We searched for the pressure that brought the lattice parameter a of ZrTiPb2O6 (Pmm2) to 3.9055 Å, to within 0.0050 Å, using PBEsol calculations in Quantum ESPRESSO 7.5. Only a fixed set of settings was available for the simulations: 0, 5, 10 and 15 GPa.

At 0 GPa, the starting point, the result was 4.0077 Å. The value so far was too high. Since pressure usually shortens the lattice parameters, the next run used 5 GPa, which gave 3.9768 Å.

According to a linear estimate from the last two points, the target lay at about 16.5 GPa. The run at 15 GPa, the nearest setting, gave 3.9083 Å. That settled it. The result lay within the tolerance, and three runs had been enough.